The aim is to locate the biaxial strain in the (100) plane for which the band gap of Si2GeO6 (C222) comes to 4.74 eV within 0.03 eV, using PBE in CP2K. The choice is restricted to -3, -1.5, 0, +1.5 and +3 %, since those are the only settings at which runs can be made.

Starting at 0 %, the calculation yields 4.60 eV. The result lies below the target, and a second run at +1.5 % is needed to see which way the value moves. It comes out at 4.40 eV. Following a linear estimate based on the last two runs, the target lies near -1.1 %. The nearest available choice, -1.5 %, gives 4.73 eV. That meets the target within the tolerance, so we can stop here.

Putting the runs together in the order they were made gives the following table.

```
strain (%),band gap (eV)
0,4.60
1.5,4.40
-1.5,4.73
```